### A target density of states near the Fermi level among crystals that contain lanthanum

Here 11 crystals that contain lanthanum are searched for a density of states near the Fermi level of 1.1 states/eV per atom, within 0.1 states/eV per atom, with one candidate at a time calculated by PBE in Quantum ESPRESSO. For each candidate, earlier calculations give the mean nearest-neighbour distance shown in the table.

<table>
<tr><th>candidate</th><th>structure</th><th>mean nearest-neighbour distance (Å)</th></tr>
<tr><td>La2GaCd</td><td>Amm2</td><td>3.11</td></tr>
<tr><td>La2MgMoO6</td><td>R-3</td><td>2.11</td></tr>
<tr><td>LaAg3B2</td><td>P6/mmm</td><td>2.49</td></tr>
<tr><td>BaLaSn2O6</td><td>R32</td><td>2.24</td></tr>
<tr><td>RbLaRu2O6</td><td>P4/mmm</td><td>2.13</td></tr>
<tr><td>LaMgAg2</td><td>Heusler</td><td>3.15</td></tr>
<tr><td>La2AlPtSi2</td><td>Imm2</td><td>2.71</td></tr>
<tr><td>LaAg</td><td>CsCl type</td><td>3.32</td></tr>
<tr><td>La2Sn</td><td>P6_3/mmc</td><td>3.34</td></tr>
<tr><td>KLaNb2O6</td><td>P4/mmm</td><td>2.18</td></tr>
<tr><td>LaAgAu</td><td>P-6m2</td><td>2.96</td></tr>
</table>

Among crystals that contain lanthanum, a larger mean nearest-neighbour distance has mostly gone with a higher density of states near the Fermi level in earlier results, and this guides the search.

1. The first candidate is La2MgMoO6, and its density of states near the Fermi level comes out as 0.5 states/eV per atom.
2. The value falls short, so the choice falls on a larger mean nearest-neighbour distance: La2AlPtSi2 (2.71 Å) yields 0.6 states/eV per atom.
3. Next, because the value is too low, comes LaAg, whose mean nearest-neighbour distance of 3.32 Å is larger. Its result is 1.1 states/eV per atom.

The crystal thus meets the target within the tolerance, and the search ended.